# Screening crystals that contain aluminium for a target elastic constant C33

Problem: which of 12 crystals that contain aluminium has an elastic constant C33 of 307 GPa, to within 9 GPa? We calculate the elastic constant C33 with PET-MAD-S 1.6 in UPET, one candidate at a time.

Previous calculations have already given the mean nearest-neighbour distance of all candidates, summarised below.

| candidate | structure | mean nearest-neighbour distance (Å) |
|---|---|---|
| Al2GaSb3 | P3m1 | 2.669 |
| AlB2AsP2 | P3m1 | 2.036 |
| Al2InP3 | P3m1 | 2.394 |
| Al4Bi2SbP | I-42m | 2.536 |
| HfAl2 | P6/mmm | 2.713 |
| ZrAlN2 | R-3m | 2.130 |
| AlCd2AgSe4 | I-42m | 2.495 |
| ScAlIn4As6 | P3m1 | 2.591 |
| AlGa2As2P | I-4m2 | 2.415 |
| Ba5Al9 | R-3m | 3.018 |
| Al3Ga2InP6 | P31m | 2.380 |
| Al2AsP | P-4m2 | 2.404 |

What we know from crystals that contain aluminium is that a larger mean nearest-neighbour distance tends to come with a lower elastic constant C33. The choice of candidates follows from this.

We start with AlGa2As2P and obtain 108 GPa. The result is below target, so AlB2AsP2, with a smaller mean nearest-neighbour distance of 2.036 Å, is next. It gives 301 GPa. The answer is AlB2AsP2: its result, 301 GPa, meets the target. In total, two runs were needed.